Target: a mean nearest-neighbour distance of 2.4534 Å for Ge (diamond), within 0.0006 Å. I vary the strain along [001] under uniaxial stress and calculate with r2SCAN, using VASP. Runs are possible at -1, 0, +1 and +2 % only.

Starting point 0 %. Result: 2.4572 Å.

The value so far is too high. Since stretching a crystal usually moves its atoms apart, I moved to −1 %, which gave 2.4534 Å. That meets the target of 2.4534 Å, and I end the search.